The 9 crystals that contain zinc are searched for a band gap of 1.3 eV, within 0.1 eV, by calculating one candidate at a time with WC in FLEUR. Geometries come from a prior relaxation with r2SCAN.

Each candidate's mean atomic mass is known beforehand and listed below.

```
candidate              mean atomic mass (u)
Zn3BeS4 (P-43m)                          42
ZnNiSb (half-Heusler)                    82
ZrZnN2 (P3m1)                            46
Zn3HgSeS3 (P3m1)                         71
MgZnSe2 (R3m)                            62
ZnHgAs (half-Heusler)                   114
Zn3CdS4 (P-43m)                          55
ZnHgTeSe (P3m1)                         118
CaZnO2 (P-4m2)                           34
```

Earlier results for crystals that contain zinc show that a higher mean atomic mass mostly goes with a smaller band gap. This guides the choice among the candidates.

First candidate: ZrZnN2, giving 2.1 eV.

To bring the value down, Zn3HgSeS3 with a higher mean atomic mass (71 u) is calculated next: 0.7 eV.

By a straight line through the last two results, the target lies at a mean atomic mass of about 60 u. MgZnSe2 (62 u) is nearest and yields 1.5 eV.

Mean atomic mass of the wanted crystal, as inferred from the results and the search rule: between 62 u and 71 u. No untried candidate lies in this range, so the search stops here. The closest value, 1.5 eV, belongs to MgZnSe2.